Which of the crystals of space group Imm2 has the minimum optical phonon frequency we want?

Among 12 crystals of space group Imm2, the aim is one with a minimum optical phonon frequency of 51.1 cm⁻¹, give or take 4.0 cm⁻¹. The minimum optical phonon frequency is calculated with SevenNet-0 in SevenNet for one candidate after another. The table below lists the bulk modulus of each candidate, taken from earlier calculations.

```
candidate   bulk modulus (GPa)
HfSiGeSnO8                 218
CsRbPdIBr5                   9
Hf2SiC                     149
ZrAu7Pt                    135
BaSrRu2O6                  143
HfWSiGeO8                  230
In3As2P                     46
AlIn2SbAs2                  46
Ti2Mo2CN                   207
Cd2SnTe2Se                  44
In3AsPN                     61
SnPb2Te2Se                  34
```

For crystals of space group Imm2, earlier calculations suggest that the minimum optical phonon frequency is mostly higher when the bulk modulus is higher. The choice of candidates follows that trend.

The first candidate is In3AsPN, and its minimum optical phonon frequency comes out as 39.2 cm⁻¹. Since the value is below the target, ZrAu7Pt follows, its bulk modulus of 135 GPa being higher. It returns 41.2 cm⁻¹. Below the target, then. Next in line is Hf2SiC, chosen for its higher bulk modulus of 149 GPa, and it gives 106.2 cm⁻¹. By a linear estimate from the last two results, the target lies near a bulk modulus of 137 GPa. The closest remaining candidate is BaSrRu2O6, at 143 GPa, which yields 48.0 cm⁻¹. That matches the target of 51.1 cm⁻¹, so this crystal is the one sought.